Which biaxial strain in the (0001) plane brings the mean nearest-neighbour distance of HfSnSe4 (P-3m1) to 2.677 Å? We accept anything within 0.001 Å. To find out, we run MACE-MPA-0+D3(BJ) in MACE. The catch is that runs exist for -1.6, -0.8, 0, +0.8 and +1.6 % and for nothing in between.

We start at +1.6 %. The result is 2.707 Å. Right now we are too high. From physics, stretching a crystal usually moves its atoms apart. So the next run should use +0.8 %. That run gives 2.699 Å. Draw a straight line through the last two runs. It hits the target at about -1.40 %. The nearest setting we can use is -1.6 %, and it gives 2.677 Å. This is close enough to 2.677 Å. We are done, after three runs.